FeNiRu2 (C2/m): the biaxial strain in the (001) plane required for a given volume per atom

What biaxial strain in the (001) plane brings the volume per atom of FeNiRu2 (C2/m) to 12.45 Å³, within 0.03 Å³? This was settled by calculations with PBEsol, using VASP. The settings at which runs are possible are limited to -2.4, -1.2, 0, +1.2 and +2.4 %.

The search was started at 0 %, where 12.14 Å³ was obtained. It is known that stretching a crystal usually gives it more volume. With the current value too low, the search was therefore moved to +1.2 %, where 12.30 Å³ was found. A straight line through the last two runs reaches the target at about +2.3 %. The nearest available setting, +2.4 %, was run next and gave 12.46 Å³. The target of 12.45 Å³ is met within the tolerance, so no further runs were needed.